The strain along [001] under uniaxial stress at which the mean nearest-neighbour distance of MgZn2SnO4 (Cm) comes to 2.0119 Å, within 0.0009 Å, is sought. Calculations were performed with LDA in CP2K 2026.2. No settings other than 0, +1.5, +3 and +4.5 % were considered in the calculations.

The search is started at +3 %, where 2.0078 Å is obtained. The next run used +4.5 %, which gave 2.0124 Å. This setting was chosen on the side indicated by physics, since stretching a crystal usually moves its atoms apart and the preceding value was too low. This value lies within the tolerance, so the search was concluded after two runs.